At which pressure does the mean nearest-neighbour distance of In6Se7 (P2_1/m) reach 2.715 Å, within 0.001 Å? Calculations with PBEsol in GPAW answer this. The choice is limited to 0, 1, 2 and 3 GPa, since runs are possible only there.

At 2 GPa, the first run gives 2.701 Å.

0 GPa comes next and gives 2.716 Å. It was chosen because the value so far is too low and pressure usually brings the atoms closer together.

That lies close enough to the target of 2.715 Å, and the search stops here.